The task is to find the biaxial strain in the (0001) plane at which In7Ni4Sb (R3m) has a density of 8.01 g/cm³, to within 0.01 g/cm³. Each run uses PBE in Quantum ESPRESSO. Runs can only be done at -1.2, 0, +1.2 and +2.4 %. Nothing in between is available.

Starting at 0 %, the calculation returns 7.91 g/cm³.

We know that stretching a crystal usually lowers its density. With the value so far too low, the next setting to try is -1.2 %. It gives 8.01 g/cm³.

This lies within the tolerance, and the search ends.